The question addressed is which of 13 crystals of space group Immm reaches a transverse speed of sound of 3.24 km/s, within 0.08 km/s. The transverse speed of sound is obtained candidate by candidate from PET-OMat-S calculations in UPET 0.3.1.

Earlier calculations provide the volume per atom for every candidate, as given in the following table.

| candidate | volume per atom (Å³) |
|---|---|
| NbV2SnO8 | 11.500 |
| CdPb2Se3 | 27.922 |
| CoNi4Si10 | 13.144 |
| Ni2W3 | 14.114 |
| Li3NiC4 | 10.118 |
| TiVSi2 | 13.826 |
| TiTaSi2 | 15.292 |
| Hf3CN2 | 11.970 |
| Co2Ni5 | 10.772 |
| MnCoNi5Pt | 11.766 |
| TiNbSi2 | 15.373 |
| Hf2InN3 | 12.221 |
| MnNi5PtRu | 12.179 |

Earlier results for crystals of space group Immm show that those with a larger volume per atom mostly have a lower transverse speed of sound. This guides the choice of candidates. The first calculation, for TiTaSi2, gives 2.99 km/s. This is too low, so a crystal with a smaller volume per atom is taken next. The choice is TiVSi2, with a volume per atom of 13.826 Å³, and it gives 2.91 km/s. With TiVSi2, the result moves in the opposite direction to that suggested by the rule of thumb. The volume per atom is clearly not all that counts, and the search continues with the remaining candidates. As the result falls short of the target, the next candidate should have a smaller volume per atom. MnCoNi5Pt, at 11.766 Å³, is chosen and yields 2.88 km/s. The result for MnCoNi5Pt moved away from the target, contrary to the rule of thumb. The volume per atom is evidently not the only factor, and the search continues. Since the result is too low, the search moves to a smaller volume per atom. The candidate Co2Ni5, whose volume per atom is 10.772 Å³, gives 3.26 km/s. This crystal therefore meets the target of 3.24 km/s, and the search concludes after four runs.